**Reaching a target uniaxial stress for Ta2O5 (Cmmm) by adjusting the strain along [100] under uniaxial stress**

Here is our question. At which strain along [100] under uniaxial stress does the uniaxial stress of Ta2O5 (Cmmm) reach 7.77 GPa, within 0.70 GPa? We answer it with PBE calculations in VASP. Only the following settings can be chosen for a run: -3, -1.5, +1.5 and +3 %.

The first run is at -1.5 %. It gives -3.73 GPa. The current value is too low. Here the physics helps, since more stretching needs more tensile stress. The next setting is therefore +1.5 %. It gives 3.71 GPa. A linear estimate from the last two runs points to about +3.1 %. We cannot use that exact value. The closest setting is +3 %, and it gives 7.35 GPa. We have hit the target within the tolerance. The search is over.